Search over strain along [100] under uniaxial stress for a target mean nearest-neighbour distance in Sc4InN5 (C2/m)

For Sc4InN5 (C2/m), we searched for the strain along [100] under uniaxial stress at which the mean nearest-neighbour distance equals 2.2038 Å to within 0.0007 Å, using PBEsol as implemented in Quantum ESPRESSO 7.5. Runs could be performed only at -2, -1, 0, +1 and +2 %.

A first run at −2 % gives 2.1989 Å. At this point the value is too low. It is known that stretching a crystal usually moves its atoms apart. Following this, we chose −1 %, which gives 2.2035 Å. This is within the tolerance, so the search is complete.